Among 11 crystals of space group R3m that contain phosphorus, we seek one whose maximum zone-centre phonon frequency without LO shift is 306 cm⁻¹, to within 30 cm⁻¹. Runs in UPET 0.3.1 with PET-OMAD-S give the maximum zone-centre phonon frequency without LO shift candidate by candidate. Earlier calculations supply the bulk moduli listed here for all candidates.

\begin{tabular}{lr}
\hline
candidate & bulk modulus (GPa) \\
\hline
B5SbAs2P2 & 135.51 \\
B5As2PN2 & 183.54 \\
Al4Ga3As2P5 & 76.95 \\
In2SbP & 49.89 \\
GaInP2 & 70.08 \\
AlIn4P5 & 68.56 \\
B5P3N2 & 202.29 \\
Ga2In5P7 & 68.20 \\
In3BAs2P2 & 67.97 \\
LiAlPI & 20.29 \\
AlIn4AsP4 & 64.49 \\
\hline
\end{tabular}

The choice follows a trend seen in earlier results for crystals of space group R3m that contain phosphorus. Those with a higher bulk modulus mostly have a higher maximum zone-centre phonon frequency without LO shift.

The search begins with B5SbAs2P2, whose maximum zone-centre phonon frequency without LO shift is 775 cm⁻¹. The value is too high. Next comes In2SbP, with a lower bulk modulus of 49.89 GPa, and it gives 292 cm⁻¹. That is within the tolerance, so this crystal is the one sought. The search stops here.